The task is to find one of 14 crystals that contain zirconium whose density is 6.12 g/cm³, within 0.20 g/cm³. The density is obtained from calculations with RPBE in VASP 6.6.1, made for a single candidate at a time.

For guidance we have the mean atomic mass of each candidate, which is known in advance and given in the following table.

```
candidate         structure  mean atomic mass (u)
Zr3Ge                 Fm-3m                    87
ZrCu              rock salt                    77
ZrNi3                P6/mmm                    67
BaZrO3     cubic perovskite                    55
ZrB               rock salt                    51
ZrReH                P4/nmm                    93
BaZrB3     cubic perovskite                    52
ZrN               rock salt                    53
ZrO2               fluorite                    41
ZrB                  P4/mmm                    51
ZrB2                 P6/mmm                    38
ZrSiO4             I4_1/amd                    31
ZrReF                 P-6m2                    99
ZrSiS                P4/nmm                    50
```

Among crystals that contain zirconium, a higher mean atomic mass has mostly gone together with a higher density in earlier results. The search makes use of this tendency. A first calculation, for ZrReH, gives 11.43 g/cm³. To bring the result down, a crystal with a lower mean atomic mass is chosen, namely ZrO2 at 41 u, and it yields 5.99 g/cm³. This is the crystal that was sought, and the search ends here.